Search over strain along [001] under uniaxial stress for a target uniaxial stress of VO2 (Pnma)

The target was a uniaxial stress of 0.67 GPa, within 0.20 GPa, for VO2 (Pnma), to be reached by choosing the strain along [001] under uniaxial stress. The calculations were done with PBEsol in the unnamed code. Only -2, -1, +1 and +2 % were available as settings for the runs.

The starting point was +2 %, where the value came out as 1.62 GPa.

At this point the result was too high. It is known that more stretching needs more tensile stress, so the search moved to +1 %. This gave 0.80 GPa.

This met the target within the tolerance. In all, two runs were made.